The goal is to find the pressure at which the band gap of ScH4NF4 (I4/mcm) comes to 6.081 eV, give or take 0.020 eV. The tool for this is PBE+D3(BJ), run in VASP. Runs were possible at a fixed set of values, namely 0, 2, 4 and 6 GPa.

The first run, at 0 GPa, gives 6.048 eV. The first run sat at one end of the range of settings, and its result came out too low. That leaves settings on one side only. The next run, at 2 GPa, gives 6.129 eV. The two neighbouring settings 0 GPa and 2 GPa enclose the target of 6.081 eV. Yet neither result lands within the tolerance. There is no setting in between to try. The best available is 0 GPa, at 6.048 eV. A linear estimate places the target near 0.8 GPa.